This section searches 14 crystals of four elements for a volume per atom of 9.7 Å³ within 0.5 Å³. Each candidate is calculated in turn with MACE-MPA-0 in MACE. We start from the known mean atomic mass of the candidates, listed below.

```json
[
  {"candidate": "GaIn2As2N (P3m1)", "mean atomic mass (u)": 77.2},
  {"candidate": "LaLuAl2O6 (R32)", "mean atomic mass (u)": 46.4},
  {"candidate": "KTiBiO4 (P4/nmm)", "mean atomic mass (u)": 51.4},
  {"candidate": "SrSc2NbO6 (R32)", "mean atomic mass (u)": 36.6},
  {"candidate": "BaGaGeH (P3m1)", "mean atomic mass (u)": 70.2},
  {"candidate": "DyBi2ClO4 (P4/mmm)", "mean atomic mass (u)": 85.0},
  {"candidate": "Ta2Mo2CN (I-4m2)", "mean atomic mass (u)": 96.6},
  {"candidate": "HfCoNi2Si4 (Pm)", "mean atomic mass (u)": 58.4},
  {"candidate": "TaNbSiC (R3m)", "mean atomic mass (u)": 78.5},
  {"candidate": "CaHfB4C4 (P4/m)", "mean atomic mass (u)": 31.0},
  {"candidate": "Ti2MoSnS8 (C2/m)", "mean atomic mass (u)": 47.2},
  {"candidate": "In4SbP2N (R3m)", "mean atomic mass (u)": 82.1},
  {"candidate": "La2VZnO6 (P4/mmm)", "mean atomic mass (u)": 49.0},
  {"candidate": "ScAlInN3 (Imm2)", "mean atomic mass (u)": 38.1}
]
```

Earlier results establish a rule that holds for crystals of four elements: the mean atomic mass and the volume per atom mostly rise together. This rule steers the search. The first candidate is Ti2MoSnS8, and its volume per atom comes out as 20.9 Å³. The result is too high. A lower mean atomic mass points to CaHfB4C4, with 31.0 u, and the calculation gives 9.4 Å³. The value lies within the tolerance, so this is the crystal in question and no further candidates need checking.